Data on crystals of the CsCl type that contain cobalt: selection by density of states near the Fermi level

Sought: a crystal among 9 crystals of the CsCl type that contain cobalt whose density of states near the Fermi level is 1.6 states/eV per atom, within 0.1 states/eV per atom. The density of states near the Fermi level is obtained with LDA in FLEUR, for one candidate at a time. All calculations were performed on structures previously relaxed with PBEsol. Known values of the mean atomic mass for the candidates are given in the following table.

```
candidate  mean atomic mass (u)
CoGe                         66
MnCo                         57
CoPt                        127
TiCo                         53
CoPd                         83
GaCo                         64
CoCu                         61
TaCo                        120
CoAg                         83
```

The choice was guided by earlier results for crystals of the CsCl type that contain cobalt, in which the density of states near the Fermi level is mostly higher where the mean atomic mass is higher.

The first candidate is MnCo, and its density of states near the Fermi level comes out as 1.1 states/eV per atom. A crystal with a higher mean atomic mass is required, as the last value is too low. CoAg, whose mean atomic mass is 83 u, yields 1.1 states/eV per atom. With the result too low, TaCo is taken next, as its mean atomic mass of 120 u is higher. It gives 1.5 states/eV per atom. The target 1.6 states/eV per atom is thereby met, so this crystal was taken as the one looked for.